**Screening crystals that contain silicon by formation energy**

We are looking among 12 crystals that contain silicon for one with a formation energy of −3.11 eV/atom, give or take 0.09 eV/atom. Candidates are calculated one by one with optB88-vdW in SIESTA.

For each candidate, the volume per atom from earlier calculations is listed below.

```
candidate   structure  volume per atom (Å³)
NiRu3Si8        Pm-3m                15.250
ZrHfSiGeO8      I-4m2                11.554
CaSiBN         P4/nmm                13.027
CdSiTe2Se         R3m                27.395
Si5Sn7             C2                29.745
Ti2WMoSi8        C222                14.224
Pd4Si3Ge         P2_1                15.831
Ti3MoSi8         P2/m                14.473
Si3Pb3N8           Pm                14.207
ZrTi2VSi4        Cmmm                15.480
NiSi             Pnma                12.460
In2Si2O7         C2/m                12.412
```

The choice is guided by earlier results for crystals that contain silicon, where a larger volume per atom usually came with a higher formation energy. Starting with Si3Pb3N8, we get a formation energy of −0.06 eV/atom. Too high. Next is ZrHfSiGeO8, whose volume per atom is smaller at 11.554 Å³, and it gives −3.12 eV/atom. This crystal fits the requirement, which wraps up the search after two runs.